Target: a minimum optical phonon frequency of 160 cm⁻¹ within 8 cm⁻¹, among 8 crystals of the CdI2 type. Each candidate is calculated in turn with r2SCAN+D3(BJ) in VASP.

The mean nearest-neighbour distance of the candidates, from earlier calculations:

```
candidate  mean nearest-neighbour distance (Å)
HfS2                                    2.5341
HfO2                                    2.0868
SiO2                                    1.7869
HfSe2                                   2.6621
HfTe2                                   2.8776
TiSe2                                   2.5462
TiTe2                                   2.7620
ZrTe2                                   2.9024
```

For crystals of the CdI2 type, earlier results link a larger mean nearest-neighbour distance mostly to a lower minimum optical phonon frequency. The choice of candidates follows this.

First candidate: HfSe2, 107 cm⁻¹.

Below the target, so a smaller mean nearest-neighbour distance is tried next. HfS2, at 2.5341 Å, gives 159 cm⁻¹.

This crystal is the one looked for, and the search ends here.